The question is which of 14 crystals that contain bismuth reaches a maximum zone-centre phonon frequency without LO shift of 160.8 cm⁻¹, within 20.0 cm⁻¹. Candidates are calculated one after another using PET-MAD-S 1.6 in UPET.

The candidates, with mean nearest-neighbour distance as known from earlier calculations:

```json
[
  {"candidate": "GaGeBiS4", "structure": "I-4m2", "mean nearest-neighbour distance (Å)": 2.57},
  {"candidate": "GeBi2Te4", "structure": "I-4m2", "mean nearest-neighbour distance (Å)": 3.05},
  {"candidate": "Zn2Bi", "structure": "I4_1/amd", "mean nearest-neighbour distance (Å)": 2.94},
  {"candidate": "La2Pd2Bi", "structure": "P4/mbm", "mean nearest-neighbour distance (Å)": 2.93},
  {"candidate": "Bi2SO2", "structure": "I4/mmm", "mean nearest-neighbour distance (Å)": 2.49},
  {"candidate": "Li3In2Bi2", "structure": "C2/m", "mean nearest-neighbour distance (Å)": 2.86},
  {"candidate": "Be3TlBi2P", "structure": "P-6m2", "mean nearest-neighbour distance (Å)": 2.45},
  {"candidate": "GaBi", "structure": "zinc blende", "mean nearest-neighbour distance (Å)": 2.75},
  {"candidate": "ScAg3Bi2Se6", "structure": "P-3m1", "mean nearest-neighbour distance (Å)": 2.86},
  {"candidate": "Sn2Bi2Te4Se", "structure": "Cm", "mean nearest-neighbour distance (Å)": 2.96},
  {"candidate": "KYPt2Bi2", "structure": "Pmm2", "mean nearest-neighbour distance (Å)": 2.87},
  {"candidate": "ZnCdBi4Se8", "structure": "C2", "mean nearest-neighbour distance (Å)": 2.65},
  {"candidate": "Bi2TeS2", "structure": "I4_1md", "mean nearest-neighbour distance (Å)": 2.67},
  {"candidate": "InBBiAs", "structure": "R3m", "mean nearest-neighbour distance (Å)": 2.29}
]
```

Earlier results for crystals that contain bismuth show that those with a larger mean nearest-neighbour distance mostly have a lower maximum zone-centre phonon frequency without LO shift. This guides the choice. A first calculation for Be3TlBi2P gives 613.1 cm⁻¹. The value lies above the target. A larger mean nearest-neighbour distance is called for, and GeBi2Te4, at 3.05 Å, gives 111.0 cm⁻¹. A straight line through the last two results puts the target at a mean nearest-neighbour distance of about 2.99 Å. Of those left, Sn2Bi2Te4Se comes nearest (2.96 Å) and gives 138.7 cm⁻¹. The last two results give a linear estimate of about 2.89 Å for the mean nearest-neighbour distance. Among the remaining crystals KYPt2Bi2 is closest, at 2.87 Å. It gives 207.1 cm⁻¹. Linear estimate from the last two results: a mean nearest-neighbour distance of about 2.93 Å. Next is La2Pd2Bi (2.93 Å), the closest left, with 147.4 cm⁻¹. Found after five runs: this crystal is within the tolerance of the target value.